## Finding the biaxial strain in the (0001) plane that gives MoSe2 (P6_3/mmc) its desired in-plane stress

The aim here is to find the biaxial strain in the (0001) plane at which MoSe2 (P6_3/mmc) attains an in-plane stress of −3.95 GPa, to within 0.40 GPa. The answer comes from calculations with LDA, run in Quantum ESPRESSO. Calculations are available only at the following settings: -1.5, -0.75, +0.75 and +1.5 %.

At +1.5 %, the starting point, the calculation returns 3.35 GPa. It is well established that more stretching needs more tensile stress. As the current result was too high, the setting −0.75 % was the sensible next choice, and it returned −1.83 GPa. Drawing a straight line through the last two points places the target near −1.67 %. The run is made at −1.5 %, the nearest possible setting, and returns −3.74 GPa. This meets the target within the tolerance, and three runs were needed in all.